### Adjusting biaxial strain in the (001) plane to set the density of WMo (Cmm2)

Target: a density of 14.94 g/cm³ (tolerance 0.02 g/cm³) for WMo (Cmm2), adjusted through the biaxial strain in the (001) plane. Method: PBEsol, VASP 6.6.1. Calculations are available only at 0, +1, +2 and +3 %.

Starting at +3 %, the calculation gives 14.47 g/cm³. It is known that stretching a crystal usually lowers its density. As the value so far is too low, the next run used +2 % and yielded 14.63 g/cm³. Drawing a straight line through the last two points places the target at about +0.1 %. The run at 0 %, the nearest available setting, gives 14.94 g/cm³. The deviation from the target of 14.94 g/cm³ is within the tolerance, and the search ends after three runs.

The runs are collected below in the order in which they were made.

| strain (%) | density (g/cm³) |
|---|---|
| 3 | 14.47 |
| 2 | 14.63 |
| 0 | 14.94 |